**Films that contain antimony: locating a crystal by its minimum direct gap**

Calculations with PBEsol in the unnamed plane-wave code, done one candidate at a time, were used to find which of 10 films that contain antimony has a minimum direct gap of 1.759 eV, within 0.060 eV.

Known mean nearest-neighbour distances from earlier calculations, per candidate:

| candidate | crystal structure | film | mean nearest-neighbour distance (Å) |
|---|---|---|---|
| Al4GaSbAs4(11-20) | R3m | 4.1 Å | 2.4208 |
| Al5SbAs3P(11-20) | R3m | 4.0 Å | 2.3955 |
| ThSbTe(100) | P4/nmm | 8.8 Å | 3.1143 |
| KSbO3(10-11) | R-3 | 13.6 Å | 2.0976 |
| Ga5Sb3As2(100) | – | 8 Å, As at the surface | 2.5180 |
| NaSb(001) | P2_1/c | 5.5 Å | 3.0081 |
| SrCaSb(100) | I4/mmm | 4.8 Å | 3.1815 |
| CaMg2Sb2(10-11) | P-3m1 | 17.7 Å | 2.8740 |
| In5Sb2AsP2(11-20) | R3m | 8.7 Å | 2.6152 |
| SrCaSbI(110) | P4/mmm | 16.5 Å | 3.1639 |

Earlier results for films that contain antimony show that those with a larger mean nearest-neighbour distance mostly have a smaller minimum direct gap. That guides the choice here. The first run, for SrCaSb(100), gives 0.360 eV. Since the value is too low, a smaller mean nearest-neighbour distance is needed. Ga5Sb3As2(100), with 2.5180 Å, gives 0.702 eV. Too low. Moving to a smaller mean nearest-neighbour distance, I ran KSbO3(10-11) (mean nearest-neighbour distance 2.0976 Å) and got 2.544 eV. Linear estimate from the last two points: mean nearest-neighbour distance about 2.2768 Å. Nearest candidate left: Al5SbAs3P(11-20) at 2.3955 Å. Result: 1.915 eV. A straight line through the last two results puts the target at a mean nearest-neighbour distance of about 2.4694 Å. The closest remaining candidate is Al4GaSbAs4(11-20) (2.4208 Å), which gives 1.775 eV. That is close enough to 1.759 eV to be within the tolerance, so this crystal is the one sought.